Using SevenNet-l3i5 in SevenNet, we search for the share of Ga replaced by Al that brings the lattice parameter c of LiGaO2 (Pna2_1) to 5.0222 Å, accepting any result within 0.0070 Å. The calculations can be done at 0, 25, 50, 75 and 100 % and at no other settings.

Our first calculation was done at 100 %. It gives 4.9599 Å. The first run already used the setting at the end of the range, and its value came out too low. Only settings on one side remain, so the next run used 75 %, which gave 4.9910 Å. Drawing a straight line through the last two results puts the target at roughly 50 %. The next run was therefore at 50 %, the nearest available setting, and gives 5.0252 Å. That result falls inside the tolerance, and the search ends after three runs.